# Crystals of space group C222: a search by density

Which of 13 crystals of space group C222 has a density of 6.089 g/cm³, within 0.200 g/cm³? I calculate the density with PBEsol in VASP, one candidate at a time. The mean atomic mass is known for all candidates. The table below shows it.

| candidate | mean atomic mass (u) |
|---|---|
| HfVIr2O8 | 61.82 |
| Al8NiRhIr2 | 63.49 |
| AuPdPb4Sb4 | 161.92 |
| AlGa3In2Sb6 | 99.70 |
| Ti2WMoSi8 | 50.02 |
| Fe3CoB4 | 33.71 |
| Ti2Al4W3 | 83.91 |
| Si2SnO6 | 30.10 |
| Ti2VWO8 | 38.21 |
| HfSi2GeO8 | 36.27 |
| Ti2NbVO8 | 30.63 |
| Ti2NbAl6 | 38.95 |
| Sc2GeSnSb2S8 | 55.80 |

For crystals of space group C222, a higher mean atomic mass has mostly gone with a higher density in earlier results, and this guides my choice. Starting with Al8NiRhIr2, I find 6.847 g/cm³. The result is above the target. I therefore choose Ti2WMoSi8, with a lower mean atomic mass of 50.02 u, and get 6.143 g/cm³. So this crystal is the one I wanted, and I stop here.